Target: a band gap of 1.534 eV ± 0.006 eV for TiSiO4 (I4_1md). Setting varied: biaxial strain in the (100) plane. Method: PBEsol, run in VASP. All calculations use structures relaxed earlier with PBE. Runs are possible only at the following settings: -1.5, -0.75, 0, +0.75 and +1.5 %.

First run: 0 %, giving 1.503 eV. Since the value is too low and the direction is not yet known, the next run is at −0.75 %. It gives 1.532 eV. That is within the tolerance. The search stops here, after two runs.